## Using the shear strain between [1-100] and [11-20] to bring the minimum direct gap of Al4TeSe2S (P3m1) to a chosen value

What we set out to find was the shear strain between [1-100] and [11-20] that brought the minimum direct gap of Al4TeSe2S (P3m1) to 2.11 eV within 0.01 eV, using HSE06 calculations in VASP 6.6.1. All the crystal structures had been relaxed beforehand with PBE+D3(BJ), and those were the structures the calculations used. Only the settings 0, +0.75, +1.5 and +2.25 % are admissible for the calculations.

To begin with we ran at 0 %, and the result was 2.15 eV. That first run, at the outermost setting, gave a value that was too high. Nothing lay past it, so we went the other way to +0.75 %, and the result was 2.11 eV. This result was close enough to the target of 2.11 eV, and the search ended after two runs.